Task: find the strain along [100] under uniaxial stress at which Al2Ga3InAs4P2 (P1) has a uniaxial stress of 1.19 GPa ± 0.20 GPa, using PBEsol in the unnamed plane-wave code. The available settings are -2, -1, +1 and +2 %, and no others.

Starting point: +2 %, giving 2.13 GPa. The current result is too high. Because more stretching needs more tensile stress, the step goes to +1 %. It gives 1.07 GPa. That meets the target 1.19 GPa within the tolerance. Search complete after two runs.